The goal is a formation energy of -0.57 eV/atom, within 0.03 eV/atom, among 11 crystals that contain tantalum. The candidates are calculated one by one with PET-OMat-S in UPET. Earlier calculations already give the mean nearest-neighbour distance of each candidate, as listed in the table below.

| candidate | mean nearest-neighbour distance (Å) |
|---|---|
| TaZn3 (Cu3Au type) | 2.78 |
| ZrTaSiGe (Pmn2_1) | 2.65 |
| Ta5VC3N3 (Imm2) | 2.07 |
| TaNbSi4 (F222) | 2.57 |
| TaMo2 (P4/mmm) | 2.76 |
| TaNbMo2 (Cmmm) | 2.77 |
| TiTaVC3 (Imm2) | 2.14 |
| Ta3NbS10 (P4mm) | 2.33 |
| Ta3VP4 (Pmm2) | 2.48 |
| TaNb4P5 (P-6m2) | 2.55 |
| TaP (I4_1md) | 2.53 |

Earlier results for crystals that contain tantalum show that those with a larger mean nearest-neighbour distance mostly have a higher formation energy, and this guides which candidate to try next.

The search begins with TaNb4P5, at -0.98 eV/atom. Below target. A candidate with a larger mean nearest-neighbour distance is taken: TaZn3, mean nearest-neighbour distance = 2.78 Å, giving -0.07 eV/atom. From a straight line through the previous two points, the target should correspond to a mean nearest-neighbour distance near 2.65 Å. ZrTaSiGe, with 2.65 Å, is the closest candidate left and comes out at -0.36 eV/atom. Fitting a straight line through the two most recent results gives a mean nearest-neighbour distance of about 2.56 Å, and the nearest remaining candidate, TaNbSi4 at 2.57 Å, yields -0.51 eV/atom. The search is closed without a match. In the course of four runs, the computed results and the search rule together indicated that the crystal we want should have a mean nearest-neighbour distance between 2.55 Å and 2.57 Å, yet none of the candidates still left to try has a mean nearest-neighbour distance in that span. The closest we came was with TaNbSi4, at -0.51 eV/atom.